Calculations with PET-OMat-S, run in UPET, were used to find the biaxial strain in the (0001) plane that brings the strain normal to the plane of Ge3Sn (P-3m1) to 0.278 %, allowing a deviation of 0.060 %. Calculations for this entry are available only at -1.6, -0.8, +0.8 and +1.6 %.

The first run, at -1.6 %, gives 0.619 %.

Given that a crystal that is stretched in a plane usually gets thinner across it, a result that is too high calls for a move toward -0.8 %. The run there gives 0.297 %. The value is close enough to the target of 0.278 %, which ends the search after two runs.